Choice of thickness of a film with (11-20) faces for a required electron affinity in ZnInAsSe (R3m)

We need the thickness of a film with (11-20) faces that brings the electron affinity of ZnInAsSe (R3m) to 4.056 eV, within 0.040 eV. Runs are made with HSE06 in the unnamed code. The calculations cover 4.2, 8.3, 12.5 and 16.7 Å. No other settings are available.

At 4.2 Å, the first calculation gives 3.255 eV. Run one was made at an extreme setting and came out too low. That leaves settings on one side only. 8.3 Å is next, with a result of 3.756 eV.

The change helped but fell short. A run further out, at 12.5 Å, gives 3.931 eV. Moving the right way, but not yet there. Next run: 16.7 Å. It gives 4.034 eV. This falls within the tolerance, and the search is done.